For HfTi2WSi4 (Pm), the density depends on the strain along [100] under uniaxial stress. Using PBEsol in GPAW, we search for the strain along [100] under uniaxial stress that gives 7.960 g/cm³, within 0.004 g/cm³. Consider only -0.8, 0, +0.8 and +1.6 %, since runs at any other setting are not possible here.

The run at 0 % returns 7.931 g/cm³. The current result is too low. It is known that stretching a crystal usually lowers its density. The search therefore moves to -0.8 %, which gives 7.958 g/cm³. The value is accepted. In total, two runs were made.